The aim is the biaxial strain in the (100) plane that brings the strain normal to the plane of Ti2AlGa (Cmmm) to 0.505 %, within 0.100 %. Calculations with PBEsol in GPAW answer this. The accessible settings are limited to -1.5, -0.75, +0.75 and +1.5 %.

At +1.5 %, the first run yields −1.050 %.

Because a crystal that is stretched in a plane usually gets thinner across it, a value that is too low calls for −0.75 %. This gives 0.568 %.

This lies within tolerance, so the search stops after two runs.

By interpolation, the value would be exactly 0.505 % at about −0.662 %.